The target is a band gap of 1.8 eV, with a tolerance of 0.2 eV, and the candidates are 9 crystals of three elements. Their band gap is calculated individually with HSE06 in the unnamed code. Before these calculations, the structures were relaxed with PBEsol.

The candidates are listed below with their mean atomic mass, which is known beforehand.

```
candidate,structure,mean atomic mass (u)
Mn4Co3Pd,P4/mmm,62.87
Sr2MnO4,I4/mmm,42.02
NiP2O6,P-1,24.07
Mg2ZnO3,P-3m1,27.00
Al3In2P5,Imm2,46.55
Sc2Cl3F3,P-6m2,31.66
Y2Ti2O7,Fd-3m,35.05
AgPbAs,P4_2/mmc,130.00
VNF,Cmmm,27.98
```

For crystals of three elements, previous calculations indicate that the band gap is mostly smaller where the mean atomic mass is higher. The candidates are selected on this basis.

The search begins with Sc2Cl3F3. Its band gap is 3.8 eV. The value lies above the target. Choosing a higher mean atomic mass, the next candidate is Al3In2P5 at 46.55 u, giving 1.9 eV. This crystal is therefore the one sought, and the search ends.